# Matching a given effective electron mass among crystals of four elements

The aim is to find which of 16 crystals of four elements has an effective electron mass of 0.103 mₑ, within 0.020 mₑ. The effective electron mass is calculated for one candidate at a time with GLLB-SC in GPAW. Before these calculations, the structures had been relaxed with PBE. Earlier calculations give the following values of band gap for the candidates.

```
candidate          band gap (eV)
Na5AuSO2 (P4/mmm)            4.6
SrMgZnN2 (P2/m)              2.3
Ga2B3P2N3 (Cm)               1.8
Cd4PTe2Br (Pmm2)             0.9
BeCd2TeSe2 (P3m1)            1.8
LiNb2AgO6 (R3)               4.8
MgZn3Si4N8 (P1)              5.1
MgBeCd2Te4 (Cm)              2.3
AlGaAsP (R3m)                1.9
Mg4Te2SeS (Pm)               3.4
Al4InBN6 (P3m1)              2.4
GaTlTeSe (P4/mbm)            1.5
Zn5Te2Se2S (Cm)              1.6
Zn4TeSe2S (I-4)              2.1
BaSrMg4P4 (P-3m1)            2.6
YAl4BN6 (P3m1)               4.3
```

For crystals of four elements, a larger band gap has in earlier results usually been accompanied by a larger effective electron mass. The next candidate was selected accordingly.

1. The first candidate is AlGaAsP, with a calculated effective electron mass of 0.135 mₑ.
2. This result is too high, so a crystal with a smaller band gap is taken next: Ga2B3P2N3, with 1.8 eV. It gives 0.439 mₑ.
3. For Ga2B3P2N3, the value departs from the target against the expected trend. This shows that other factors besides the band gap play a part. The search continues. Since the result is too high, GaTlTeSe is chosen next for its smaller band gap of 1.5 eV. Its calculated value is 0.485 mₑ.
4. GaTlTeSe does not follow the rule of thumb, as its result lies further from the target. Factors other than the band gap thus contribute. The search proceeds. To lower the result, a candidate with a smaller band gap is selected: Cd4PTe2Br (0.9 eV), giving 0.109 mₑ.

Its value lies within the tolerance, and it is thus the crystal sought.